For 10 crystals of space group P2_13, the question is which one reaches a volume per atom of 17.7 Å³ within 0.4 Å³. One candidate after another is calculated with PBE+U, using VASP 6.6.1. The table below gives the mean atomic mass of each candidate, which is available in advance.

```
candidate  mean atomic mass (u)
MnSiO4                    24.50
NaCrSiO4                  23.87
Na3CrO3                   24.14
EuIrP                    125.05
EuZnAs                    97.42
Cs2KCrO3                  57.84
KCrGeO4                   32.53
EuRhP                     95.28
NaCrAlO4                  23.71
Cs2RbCoO3                 65.46
```

Previous results show a trend within crystals of space group P2_13: a higher mean atomic mass mostly goes with a larger volume per atom. The search uses this to choose.

For the first candidate, EuIrP, the volume per atom comes out as 21.2 Å³. The value is above the target. Moving to a lower mean atomic mass, the search turns to EuZnAs (97.42 u), which gives 25.7 Å³. The rule of thumb fails for EuZnAs, whose result moved away from the target, indicating that the mean atomic mass does not account for everything. More candidates follow. Because the last result is too high, MnSiO4 is chosen next for its lower mean atomic mass, 24.50 u. It yields 17.8 Å³. Since its value falls within the tolerance, this crystal is the one sought.